We have 15 films with (010) faces that contain silicon and want the one with a work function of 3.964 eV, allowing 0.040 eV. The work function is calculated with r2SCAN in VASP 6.6.1 for one candidate at a time. For each candidate, the mean nearest-neighbour distance is known from earlier calculations, as shown in the table.

| candidate | crystal structure | film | mean nearest-neighbour distance (Å) |
|---|---|---|---|
| CoNiSi2(010) | Pmn2_1 | 5.2 Å | 2.25 |
| HfTiSi2(010) | P2_1/m | 5.5 Å | 2.48 |
| W2Si3Ge(010) | Amm2 | 6.9 Å | 2.52 |
| Si2GeSnC2(010) | Cm | 5.1 Å | 1.98 |
| NiSi(010) | Pmmn | 9.8 Å | 2.30 |
| Pd2SiGe(010) | Pmc2_1 | 12.3 Å | 2.44 |
| WMoSi3Ge(010) | Amm2 | 4.6 Å | 2.52 |
| CoNiSiGe(010) | Pmc2_1 | 11.6 Å | 2.26 |
| ZrTiSi4(010) | P-1 | 10.0 Å | 2.47 |
| TiIrSi2(010) | Pmc2_1 | 4.6 Å | 2.42 |
| HfTiSiGe(010) | P2_1/m | 5.5 Å | 2.53 |
| MoSiGe(010) | Fdd2 | 6.6 Å | 2.52 |
| CoPtSi2(010) | Pmc2_1 | 11.8 Å | 2.28 |
| W3MoSi8(010) | Cmmm | 11.7 Å | 2.54 |
| NiPdSi2(010) | Pmn2_1 | 5.4 Å | 2.33 |

For films with (010) faces that contain silicon, a larger mean nearest-neighbour distance mostly goes with a smaller work function, according to earlier results. This helps us decide which candidate to try.

1. First we calculate CoPtSi2(010) and obtain 4.717 eV.
2. Since we are above the target, we move to a larger mean nearest-neighbour distance and try HfTiSiGe(010), with a mean nearest-neighbour distance of 2.53 Å. This gives 3.973 eV.

The result is within the tolerance, and this crystal is the one the search was after.